The task is to find, among 13 crystals that contain selenium, one with a longitudinal speed of sound of 2.960 km/s, give or take 0.060 km/s. Each candidate is calculated in turn with PET-OMat-S in UPET. Each candidate comes with a known mean atomic mass:

| candidate | mean atomic mass (u) |
|---|---|
| Li6SeC (P-6m2) | 17 |
| Ge2Sn2Te3Se (Cm) | 106 |
| Hg3SeS2 (P31m) | 124 |
| Zn2TeSe (P-4m2) | 84 |
| Cd3Te2Se (Imm2) | 112 |
| Ca3Te2Se (P-6m2) | 76 |
| Ag4Bi4Se7S (R3m) | 116 |
| MgZnTeSe (Cc) | 74 |
| SrSnSe2 (R-3m) | 91 |
| MgZn3Se4 (P-4m2) | 67 |
| Mg3PbSe4 (Pm-3m) | 74 |
| ZnCd3Te3Se (R3m) | 108 |
| ZnCdCu4Ge2Se8 (Amm2) | 76 |

Past calculations on crystals that contain selenium point to a trend. A higher mean atomic mass mostly comes with a lower longitudinal speed of sound. This guides the choice of candidates. The first calculation is for ZnCd3Te3Se. It yields 3.270 km/s. That is too high, so the next candidate should have a higher mean atomic mass. The choice is Hg3SeS2, whose mean atomic mass is 124 u. It gives 2.999 km/s. This crystal is the one the search was looking for.